At which strain along [001] under uniaxial stress does the density of Zr2Hf3N5 (C2/m) come to 10.990 g/cm³, to within 0.005 g/cm³? Calculations with SevenNet-0 in SevenNet 0.13.0 are used to answer this. Calculations are available only at the following settings: -2.4, -1.6, -0.8 and 0 %.

Starting at -1.6 %, the value obtained is 11.025 g/cm³.

So far the result is too high. It is known that stretching a crystal usually lowers its density. The search therefore moves to -0.8 %, which yields 10.993 g/cm³. The deviation from the target is within the tolerance, and the search stops here.